At which pressure does the lattice parameter c of AlCuO2 (P6_3/mmc) come to 11.205 Å, within 0.005 Å? We answer this with calculations using rigid-ion Morse in LAMMPS. We restrict the calculations to the settings 0, 4, 8 and 12 GPa, since the setup admits no others.

We begin with a run at 8 GPa. It gives 11.237 Å. The current value is too high. Since pressure usually shortens the lattice parameters, the search moves to 12 GPa, which gives 11.205 Å. That meets the tolerance, so no further run is needed.